# Which pressure brings the mean nearest-neighbour distance of ScAg4 (I4/m) to a set value?

The task is to find the pressure at which ScAg4 (I4/m) has a mean nearest-neighbour distance of 2.864 Å, within 0.003 Å. Calculations with PBEsol in VASP provide the answer. You can run the calculation only at 0, 2, 4, 6 and 8 GPa.

The first run, at 0 GPa, gives 2.881 Å. The current value is too high. From physics we know that pressure usually brings the atoms closer together, so 4 GPa is the sensible next choice. It yields 2.851 Å. A linear estimate from the last two runs points to about 2.3 GPa. You take the closest setting, 2 GPa, and get 2.865 Å. The value is within the tolerance, and the search ends after three runs.